# Finding the biaxial strain in the (001) plane that gives Ir (fcc) the basal-plane Drude plasma energy I want

Which biaxial strain in the (001) plane brings the basal-plane Drude plasma energy of Ir (fcc) to 10.87 eV, within 0.03 eV, can be answered with PBEsol calculations in the unnamed code, and that is what was done here. The calculations can only be done at -3, -1.5, +1.5 and +3 %, not at values in between.

The first run, at -3 %, gives 11.01 eV.

The first run used the setting at the very end of the range, and its result was too high, so the search continued with the settings on the only side left, beginning with -1.5 %. It gave 10.89 eV. That meets the target within the tolerance, so we can stop here.